### Locating a target band gap among crystals with the wurtzite structure

The aim was to find which of 9 crystals with the wurtzite structure has a band gap of 2.0 eV to within 0.1 eV. Candidates were calculated one after another with VASP 6.6.1 at the AM05 level. The crystal structures had been relaxed beforehand with PBEsol. The table below summarizes the mean atomic mass of the candidates, which was known prior to the search.

| candidate | mean atomic mass (u) |
|---|---|
| AlAs | 50.95 |
| CdO | 64.20 |
| MgSe | 51.64 |
| SiGe | 50.36 |
| BN | 12.41 |
| GaAs | 72.32 |
| CdTe | 120.00 |
| BAs | 42.87 |
| GaN | 41.87 |

Among crystals with the wurtzite structure, a higher mean atomic mass has been found in earlier results to go mostly with a smaller band gap, and the selection was guided accordingly. The first candidate was SiGe, for which a band gap of 0.4 eV was obtained. Since the value fell short of the target, BN, with a lower mean atomic mass of 12.41 u, was calculated next, yielding 5.0 eV. Fitting a straight line to the last two results pointed to a mean atomic mass of about 37.16 u. Next was GaN, with 41.87 u, the nearest available. Result: 2.0 eV. Agreement within the tolerance was thereby obtained, and the search among the crystals was ended after three runs.